Finding the biaxial strain in the (110) plane that sets the lattice thermal conductivity at 300 K of GeO2 (rutile)

Which biaxial strain in the (110) plane brings the lattice thermal conductivity at 300 K of GeO2 (rutile) to 28.8 W/(m K)? We accept results within 0.4 W/(m K). Each run is done with UPET at the PET-OMat-S+D3(BJ) level. Only the settings 0, +0.5, +1 and +1.5 % are available for runs.

Run 1 is at 0 % and gives 37.9 W/(m K). The opening run used one end of the settings. Its value is above what we want. Only the settings on one side can help now. With +0.5 %, the result is 35.0 W/(m K). Drawing a straight line through the last two results gives about +1.57 %. The next run is at +1.5 %, the nearest option. The result is 29.0 W/(m K). That is close enough to 28.8 W/(m K). We stop after three runs.